Selecting one of the crystals that contain zirconium by its density

We have 9 crystals that contain zirconium. We want one whose density is 7.40 g/cm³, give or take 0.10 g/cm³. The density comes from PBEsol+U calculations in Quantum ESPRESSO, one crystal after another.

The table below gives the mean atomic mass of all candidates. These values are known beforehand.

| candidate | mean atomic mass (u) |
|---|---|
| ZrSiO4 (F-43m) | 31 |
| ZrTiO4 (Cmmm) | 34 |
| Zr3SiO8 (P-43m) | 36 |
| ZrTiPb2O6 (P4mm) | 65 |
| ZrO2 (P4_2/nmc) | 41 |
| Zr3TiO8 (P-43m) | 37 |
| ZrTiO4 (I-4m2) | 34 |
| Zr3HfO8 (P-43m) | 48 |
| ZrSiO4 (Cmmm) | 31 |

We use a trend from earlier results. In crystals that contain zirconium, the density is mostly higher when the mean atomic mass is higher. We calculate ZrO2 first. It gives 6.15 g/cm³. Since the result is too low, we choose a crystal with a higher mean atomic mass. This is Zr3HfO8, at 48 u. Its result is 7.35 g/cm³. That matches the target. The search stops here.